Calculations with PBE in VASP 6.6.1 are used to find the strain along [010] under uniaxial stress at which KHf2BiO6 (Pmm2) attains a band gap of 3.091 eV, to within 0.010 eV. Calculations are available only at the settings -3, -1.5, 0, +1.5 and +3 %.

Starting at -3 %, the calculation returns 3.294 eV.

The value from the first run, made at the end of the available range, is too high. The search accordingly moves to the settings that remain on one side, beginning with 0 %, which gives 3.200 eV.

Following a straight line through the two latest results leads to about +3.5 %. The nearest setting, +3 %, produces 3.085 eV.

This is within the tolerance, and the search ends after three runs.

The runs described above are listed below in the order in which they were performed.

| strain (%) | band gap (eV) |
|---|---|
| -3 | 3.294 |
| 0 | 3.200 |
| 3 | 3.085 |